Which of 12 crystals that contain fluorine has a minimum direct gap of 1.156 eV, within a tolerance of 0.200 eV? To answer this, the minimum direct gap of individual candidates is calculated in turn with PBEsol in GPAW. Earlier calculations provide the formation energy for every candidate. These values are collected below.

```json
[
  {"candidate": "Rb2KAlF6", "structure": "Fm-3m", "formation energy (eV/atom)": -3.17},
  {"candidate": "ScZn2Se3F", "structure": "P-6m2", "formation energy (eV/atom)": -1.32},
  {"candidate": "Ba3CdF8", "structure": "Pm", "formation energy (eV/atom)": -3.39},
  {"candidate": "BaZnCl2F2", "structure": "R-3m", "formation energy (eV/atom)": -2.06},
  {"candidate": "RbMg2TlF6", "structure": "P4/mmm", "formation energy (eV/atom)": -3.02},
  {"candidate": "Cs2PdF6", "structure": "Fm-3m", "formation energy (eV/atom)": -2.14},
  {"candidate": "NaTlGeF6", "structure": "F-43m", "formation energy (eV/atom)": -2.46},
  {"candidate": "CsKPtF6", "structure": "F-43m", "formation energy (eV/atom)": -2.16},
  {"candidate": "CsKSnF6", "structure": "P3m1", "formation energy (eV/atom)": -2.76},
  {"candidate": "Cs2NaInF6", "structure": "Fm-3m", "formation energy (eV/atom)": -2.76},
  {"candidate": "YTaPb2F12", "structure": "C222", "formation energy (eV/atom)": -3.13},
  {"candidate": "Rb2GaAuF6", "structure": "Fm-3m", "formation energy (eV/atom)": -2.22}
]
```

The choice of candidates draws on earlier results for crystals that contain fluorine, which indicate that a higher formation energy mostly goes together with a smaller minimum direct gap. The search begins with Cs2NaInF6, for which the calculation gives 5.585 eV. To lower the result, a candidate with a higher formation energy is selected, namely ScZn2Se3F (-1.32 eV/atom). It yields 1.233 eV. As this value is within the tolerance of the target, the search is concluded, and this crystal is the one sought.